We now ask which of 12 crystals of space group I4/mmm that contain cobalt has a density of 9.834 g/cm³, within 0.200 g/cm³, calculating the density for one candidate at a time with SevenNet-l3i5 in SevenNet.

To steer the search we use the mean atomic mass, which is already known for every candidate, as shown in the table below.

```
candidate	mean atomic mass (u)
Co2NiAg	71.1
Co2NiSi6	38.3
Co4Cu3Ag	66.8
Co2Ni3Si10	38.3
CaCo2P2	44.0
Mn3GaCo4	58.8
Al4CoNiRu2	53.5
Co3NiSi8	38.3
LaCo2C2	56.2
HfGa2Co2	87.2
CoNi4Si10	38.3
ZrCo2Si2	53.1
```

Earlier results for crystals of space group I4/mmm that contain cobalt show that those with a higher mean atomic mass mostly have a higher density, and this guides our choice among the candidates.

Beginning with Co4Cu3Ag, we find a density of 9.013 g/cm³. Since the value is too low, the search turns to a higher mean atomic mass, choosing Co2NiAg (71.1 u). It gives 9.318 g/cm³. To raise the result, a candidate with a higher mean atomic mass is selected: HfGa2Co2 (87.2 u), giving 9.910 g/cm³. That falls within the tolerance, so the search ends here with this crystal after three runs.